What we want is the share of S replaced by Te at which NbWS4 (single layer) has a formation energy of −0.8733 eV/atom, give or take 0.0400 eV/atom. To find it, we run LDA calculations in VASP 6.6.1. Before guessing, remember that the setting can only be 0, 25, 50, 75 and 100 %, because those are the runs we are able to do.

Starting with 50 %, the result is −0.6514 eV/atom.

Since the value is above the target and one run doesn't show the direction, we add a second run at 0 %, which gives −1.0744 eV/atom.

Put a straight line through the last two results and it crosses the target around 24 %. The closest setting on offer is 25 %, which gives −0.8463 eV/atom.

Close enough to −0.8733 eV/atom, and the search ends after three runs.